The thickness of a film with (100) faces needed for a target density of states near the Fermi level in TiCu (P4/nmm)

Goal: find the thickness of a film with (100) faces that brings the density of states near the Fermi level of TiCu (P4/nmm) to 0.850 states/eV per atom, give or take 0.004 states/eV per atom. Method: PW91, code: SIESTA. Only 6.2, 7.8, 9.4 and 10.9 Å are available as settings for a run.

The first run, at 10.9 Å, gives 0.840 states/eV per atom.

With the first run at an end of the range and its value too low, there is just one side left to search. Next in line is 9.4 Å, giving 0.851 states/eV per atom.

That is within the tolerance, so the search ends here.